Searching crystals that contain palladium for a given shear modulus

Out of 12 crystals that contain palladium, we want the one with a shear modulus of 47 GPa, within 2 GPa. Candidates are calculated in turn with SevenNet-0, using SevenNet.

Earlier calculations give the formation energy of each candidate. The table below lists them.

```
candidate      structure  formation energy (eV/atom)
FePdSn2Pb2            C2                      -0.038
Ni3PdSi2           P-3m1                      -0.551
Rb4Ni3Pd3S8           C2                      -0.748
Fe2CoNi3Pd2         C2/m                       0.036
InAu2Pd            I-4m2                      -0.287
Ti3Co2PdGe3         Amm2                      -0.678
Au5PdSn6           P-3m1                      -0.251
CoNiPd2Si2Ge2         Pm                      -0.406
Li4AuPd3Pb4         C222                      -0.305
Pd2Pt3            I4/mmm                       0.004
CoNiPd2            P-6m2                       0.092
Fe2PdPt             Pmmm                      -0.167
```

The choice follows a trend seen for crystals that contain palladium. Earlier results show that a higher formation energy mostly comes with a higher shear modulus.

First up is Li4AuPd3Pb4, which gives 5 GPa. Too low. We move to a higher formation energy and take CoNiPd2, with 0.092 eV/atom, which gives 48 GPa. This is the crystal we were after, found after two runs.